Matching a target change in volume per atom within indium-doped crystals

Which of 13 indium-doped crystals has a change in volume per atom of 1.35 %, within 0.08 %? The change in volume per atom is calculated with r2SCAN in GPAW, one candidate at a time. Values of distance to the site's neighbours, known from earlier calculations, are as follows for each candidate.

<table>
<tr><th>candidate</th><th>crystal structure</th><th>defect</th><th>mean distance to neighbours (Å)</th></tr>
<tr><td>Si7Sn</td><td>P-43m</td><td>In-doped, cell of 32 atoms</td><td>2.564</td></tr>
<tr><td>ZrHfGe2O8</td><td>I-4</td><td>In-doped, cell of 24 atoms</td><td>2.031</td></tr>
<tr><td>Ge</td><td>P6_3/mmc</td><td>In-doped, cell of 32 atoms</td><td>2.556</td></tr>
<tr><td>CaSi2</td><td>R-3m</td><td>In-doped, cell of 24 atoms</td><td>2.542</td></tr>
<tr><td>GeSnO4</td><td>P-42_1m</td><td>In-doped, cell of 24 atoms</td><td>2.113</td></tr>
<tr><td>MgZn2Cd3O6</td><td>P3m1</td><td>In-doped, cell of 36 atoms</td><td>2.101</td></tr>
<tr><td>Al5As4P</td><td>R3m</td><td>In-doped, cell of 30 atoms</td><td>2.598</td></tr>
<tr><td>MgCdS2</td><td>R-3m</td><td>In-doped, cell of 28 atoms</td><td>2.721</td></tr>
<tr><td>MgCu4Sn</td><td>F-43m</td><td>In-doped, cell of 24 atoms</td><td>2.971</td></tr>
<tr><td>Ti3Al</td><td>P6_3/mmc</td><td>In-doped, cell of 24 atoms</td><td>2.906</td></tr>
<tr><td>Ru4Si3Ge</td><td>R3</td><td>In-doped, cell of 32 atoms</td><td>2.798</td></tr>
<tr><td>ZnGeP2</td><td>I-42d</td><td>In-doped, cell of 40 atoms</td><td>2.523</td></tr>
<tr><td>AlGa2As3</td><td>P6_3mc</td><td>In-doped, cell of 36 atoms</td><td>2.601</td></tr>
</table>

For indium-doped crystals, earlier results suggest that a larger distance to the site's neighbours usually comes with a smaller change in volume per atom, so the choice follows that trend. The first candidate is In-doped ZnGeP2. Its change in volume per atom comes out as 1.60 %. The last value is too high. Choosing a larger distance to the site's neighbours leads to In-doped AlGa2As3, with a distance to the site's neighbours of 2.601 Å, which gives 1.20 %. Linear estimate from the last two results: the target should lie at a distance to the site's neighbours near 2.572 Å. The closest remaining candidate is In-doped Si7Sn, with 2.564 Å. Its result is 1.74 %. Since the value exceeds the target, we turn to a crystal with a larger distance to the site's neighbours, In-doped Al5As4P (2.598 Å). Its result is 1.38 %. The search ends here after four runs: this crystal meets the target.